Dependence of the density of AgBr (rock salt) on the share of Br replaced by I

The question here is which share of Br replaced by I gives AgBr (rock salt) a density of 7.28 g/cm³, within 0.02 g/cm³. It is answered by a series of PBEsol calculations in VASP. Calculations are available only at the settings 0, 25, 50, 75 and 100 %.

Starting at 0 %, the calculation produces 6.83 g/cm³. The result of the first run, made at an end of the range, is too low. Only settings on one side are left, and 25 % comes next, giving 6.94 g/cm³. The last step went in the right direction but not far enough, so the next run is made further on, at 50 %. It gives 7.05 g/cm³. The value moved toward the target without reaching it. Continuing in the same direction, a run at 100 % gives 7.28 g/cm³. That result is within the tolerance, and the search is complete after four runs.